Crystals of three elements selected by their mean nearest-neighbour distance

Using SevenNet-0+D3(BJ) in SevenNet, we calculate the mean nearest-neighbour distance of 11 crystals of three elements one at a time until one reaches 2.955 Å, within 0.040 Å.

For every candidate, the mean atomic mass is known in advance and is given in the following table.

```
candidate  structure  mean atomic mass (u)
MgSnN2           R3m                 42.76
SiGe3O8           P2                 31.16
ScNbO4         P-4m2                 33.64
SnSiO4        I4_1/a                 35.13
Ga3InSe4        P3m1                 79.98
LaAlO3          P3m1                 42.78
GaPO4         P3_121                 27.45
MnBi2Te4        R-3m                140.47
ZrTiO4         I-4m2                 33.85
Si7SnC8          R3m                 25.71
Hf3TiSe8          P1                101.26
```

The choice of candidates is guided by earlier results for crystals of three elements, in which a higher mean atomic mass usually came with a larger mean nearest-neighbour distance.

A first calculation on ZrTiO4 yields 1.993 Å. This is too low, so a crystal with a higher mean atomic mass is chosen next: Hf3TiSe8, with a mean atomic mass of 101.26 u. It gives 2.619 Å. Fitting a straight line to the last two results places the target at a mean atomic mass of about 137.44 u. Among those left, MnBi2Te4 with 140.47 u comes closest, and the calculation returns 2.967 Å. The search thus ends with this crystal, which matches the target of 2.955 Å within the tolerance. In total it took three runs.